At what pressure does the lattice parameter c of LaMgScO4 (I4mm) come to 11.871 Å, give or take 0.008 Å? This search answers the question with PBE calculations run in CP2K. Runs are available at 0, 2, 4 and 8 GPa and at no other settings.

We begin at 0 GPa and obtain 11.897 Å.

The value obtained so far is too high. Since pressure usually shortens the lattice parameters, the next run uses 2 GPa, which gives 11.857 Å.

Since 0 GPa and 2 GPa are neighbours among the available settings and the target of 11.871 Å lies between their results, there is nothing further to try. Neither result is within the tolerance. The nearer one belongs to 2 GPa, at 11.857 Å. Interpolating linearly between them, the target would be met at roughly 1.3 GPa.